### Tuning the mean nearest-neighbour distance of SrTiO3 (cubic perovskite) by strain along [001] under uniaxial stress

The question is which strain along [001] under uniaxial stress gives SrTiO3 (cubic perovskite) a mean nearest-neighbour distance of 2.0982 Å, allowing a deviation of 0.0010 Å. I answer it with UPET 0.3.1, at the PET-OMAD-S level. For this question I am restricted to runs at -3, -2, -1 and 0 %.

The run at 0 % comes first and gives 2.1060 Å.

The value so far is too high. Since stretching a crystal usually moves its atoms apart, I move to -1 %, which gives 2.0979 Å.

With this value inside the tolerance, the search is complete after two runs.

If I interpolate between the runs, exactly 2.0982 Å falls at roughly -0.96 %.